Our target is a minimum direct gap of 5.66 eV for MgO (rock salt), within 0.04 eV. We vary the biaxial strain in the (110) plane and calculate each setting with r2SCAN+rVV10 in VASP 6.6.1. We restrict the search to -1, 0, +1 and +2 %, since the setup allows runs at these settings only.

At −1 %, the first calculation yields 5.86 eV.

At the outermost setting the first run gives a value that is too high. The remaining candidates all lie on one side, and the next run, with 0 %, gives 5.76 eV.

A straight line through the last two runs reaches the target at about +1.0 %. The nearest available setting is +1 %, and it gives 5.54 eV.

Neither 0 % nor +1 % reaches the tolerance, although 5.66 eV lies between their results. The search therefore stops with 0 % as the nearest setting, giving 5.76 eV, and estimates by a straight line that the target falls at about +0.5 %.

The following table collects every run from the steps above in the order we carried them out.

```
strain (%),minimum direct gap (eV)
-1,5.86
0,5.76
1,5.54
```